Share of Cu replaced by Ag as a control parameter for the density of In3Cu4Sn (Pmm2)

The aim was to identify the share of Cu replaced by Ag at which In3Cu4Sn (Pmm2) has a density of 8.33 g/cm³, within 0.02 g/cm³. To this end, PBE calculations were carried out with VASP. No runs are possible at settings other than 0, 25, 50, 75 and 100 %.

At 50 %, a value of 8.24 g/cm³ was obtained.
The first result is below the target, so a second point at 0 % was calculated to find the direction of change. A value of 8.10 g/cm³ was obtained.
A linear estimate based on the last two results places the target near 82 %. The closest available setting is 75 %, at which 8.32 g/cm³ was obtained.
This result agrees with the target within the tolerance, so that no further runs were required.